The question for HfS2 (single layer) is this: at which biaxial strain in its plane does its maximum zone-centre phonon frequency without LO shift come to 296 cm⁻¹, within 1 cm⁻¹? Calculations with PET-OMat-S in UPET 0.3.1 will tell us. Here the choice is limited: a run can be performed at -1.5, 0, +1.5 and +3 %, and at no other setting.

The search opens with a run at 0 %, which gives 314 cm⁻¹. The value is above the target, but from one run alone we cannot tell in which direction to go. A second run at +3 % gives 296 cm⁻¹. That falls within the tolerance, so no further runs are needed, and the search is complete after two runs.